## Effect of pressure on the band gap of KTi2BiO6 (Fm-3m)

Calculations with r2SCAN in the unnamed code locate the pressure that brings the band gap of KTi2BiO6 (Fm-3m) to 2.06 eV, within 0.01 eV. The runs are restricted to 0, 2, 4, 6 and 8 GPa.

The first run, at 4 GPa, gives 2.03 eV. The result falls short of the target, and a single run fixes no direction, so a trial at 0 GPa is made, giving 1.95 eV. By a straight line through the two latest runs, the target lies at about 5.5 GPa, so 6 GPa is next, giving 2.06 eV. This meets the target within the tolerance and concludes the search.